Target: maximum zone-centre phonon frequency without LO shift of 3754.2 cm⁻¹, tolerance 20.0 cm⁻¹. Candidates: 11 crystals of four elements. Method: PBE. Program: VASP 6.6.1. Calculations are made one candidate at a time. The candidates and their mean nearest-neighbour distance, as obtained in earlier calculations:

| candidate | structure | mean nearest-neighbour distance (Å) |
|---|---|---|
| RbNaH2O2 | Pm | 1.51 |
| SrHgPCl | Pmm2 | 2.75 |
| Zr2HfTiSe8 | P-42m | 2.60 |
| SnPbTeS | Pmm2 | 2.94 |
| AlBSbP | R3m | 2.16 |
| Li3LaBiP | P3m1 | 2.73 |
| YPbPTe | P4/mmm | 3.06 |
| GaIn2Sb2P | P3m1 | 2.65 |
| MgZn2TeS2 | Imm2 | 2.45 |
| Ba2NbAlO6 | P4/mmm | 2.15 |
| RbCd2AsS | I-4m2 | 2.70 |

The choice is guided by earlier results for crystals of four elements: in these, the maximum zone-centre phonon frequency without LO shift is mostly lower where the mean nearest-neighbour distance is larger. The search begins with GaIn2Sb2P, which gives 285.1 cm⁻¹. The value is too low. RbNaH2O2, with its smaller mean nearest-neighbour distance of 1.51 Å, is calculated next and yields 3741.4 cm⁻¹. This crystal is the one sought, and the search ends.